In this exercise, the pressure is varied until the density of ZrHf2O6 (I4/mmm) equals 9.215 g/cm³ within 0.020 g/cm³. The values are calculated with SevenNet-l3i5 using SevenNet. Calculations are available only at the following settings: 0, 4, 8 and 12 GPa.

The calculation at 0 GPa, our starting point, gives 9.075 g/cm³.

We know from physics that pressure raises the density. With the present value too low, the appropriate next setting is 4 GPa, and the calculation there gives 9.220 g/cm³.

This value is close enough to 9.215 g/cm³, and the search is complete after two runs.

By interpolation between the runs, a value of precisely 9.215 g/cm³ would be expected at about 3.86 GPa.